The aim here is a lattice parameter a of 2.9009 Å for AlGaB2N4 (P-6m2), accurate to 0.0008 Å, and the setting to vary is the pressure. All runs use PBE+D3(BJ) in VASP. We should keep in mind that runs can only be made at the following settings: 0, 1, 2 and 4 GPa.

The first calculation is done at 2 GPa. It gives 2.9031 Å.

The value so far is too high. Since pressure usually shortens the lattice parameters, the next setting should lie on the side this indicates, and so we take 4 GPa, which gives 2.8992 Å. No setting delivers a result within the tolerance. The target of 2.9009 Å is bracketed by the adjacent settings 2 GPa and 4 GPa, but neither one is close enough. We therefore report 4 GPa, with 2.8992 Å, as the nearest, and note that a linear estimate puts the target at about 3.1 GPa.